For SiGe4Sn3 (P3m1), we search for the strain along [0001] under uniaxial stress that gives a density of 4.991 g/cm³, within 0.006 g/cm³. Each run uses PBE in VASP. Only 0, +1, +2 and +3 % are available as settings for the runs.

The first run, at 0 %, gives 5.033 g/cm³.

So far the result is too high. We know that stretching a crystal usually lowers its density, so the next run uses +1 % and gives 5.004 g/cm³.

The last step goes the right way but not far enough, so we continue to +3 %. It gives 4.942 g/cm³.

The runs at +1 % and +3 % enclose the target, so we pick +2 % between them and obtain 4.973 g/cm³.

No setting reaches 4.991 g/cm³ within the tolerance. The target lies between the results for +1 % and +2 %, but neither comes close enough. The closest is +1 %, with 5.004 g/cm³. A straight line between the two results reaches 4.991 g/cm³ at about +1.4 %.